# Determination of the share of Sn replaced by Ge at which Si3Sn (P3m1) attains a prescribed Young's modulus

At which share of Sn replaced by Ge does the Young's modulus of Si3Sn (P3m1) come to 123 GPa, within 2 GPa? Calculations with MACE-MPA-0, carried out in MACE, are used to answer this. Only the settings 0, 33.3, 66.7 and 100 % are available for the runs.

A first run is made at 66.7 %. It gives 117 GPa. This value is too low. Since a single run does not show in which direction to move, a second run is made at 100 %. It gives 124 GPa. This result is acceptable within the tolerance, which ends the search. If interpolated between the runs, the setting for exactly 123 GPa is about 95.2 %.